Finding the pressure that gives Ti8Si5Ge3 (Cm) a chosen volume per atom

For Ti8Si5Ge3 (Cm), the volume per atom should reach 14.252 Å³, within 0.040 Å³. The pressure needed is found with revTPSS in VASP 6.6.1. Calculations are available only at 0, 2, 4 and 8 GPa.

A first run at 0 GPa yields 14.999 Å³. 4 GPa comes next and gives 14.614 Å³. It was chosen because the value so far is too high and pressure lowers the volume per atom. By a straight line through the last two points the target lies at about 7.8 GPa. The run at 8 GPa, nearest to it, gives 14.280 Å³. This meets the target of 14.252 Å³ within the tolerance after three runs.